### Crystals that contain vanadium: screening for a target shear modulus

Of 13 crystals that contain vanadium, the one whose shear modulus equals 213.4 GPa to within 8.0 GPa is to be identified. Calculations are done singly, with PBEsol using the unnamed plane-wave code. From previous calculations, the following values of the volume per atom are known for the candidates.

| candidate | structure | volume per atom (Å³) |
|---|---|---|
| VW3CN3 | P3m1 | 9.7 |
| VSiGe | I4mm | 13.4 |
| V7Cu | Im-3m | 12.7 |
| VIr3 | Cu3Au type | 13.7 |
| V12AlSn3 | Fm-3 | 14.4 |
| TaVAl6 | P4/mmm | 15.0 |
| ThVB4 | Cmmm | 10.7 |
| Ta6V7 | R-3m | 15.3 |
| Ba2VMnO6 | P4/mmm | 11.8 |
| V2SnC | P6_3/mmc | 13.2 |
| TiVGe | P-62m | 14.8 |
| V3Al2WC2 | P3m1 | 12.1 |
| Na3VTe4 | P-43m | 52.8 |

In earlier work on crystals that contain vanadium, crystals with a larger volume per atom have mostly shown a lower shear modulus. The next candidate is chosen with this in mind. First, VSiGe was calculated, giving 127.3 GPa. The value lies below the target. The next calculation was for VW3CN3, which has a smaller volume per atom (9.7 Å³), and the result was 216.6 GPa. This identifies the crystal in question, and no further candidates were examined.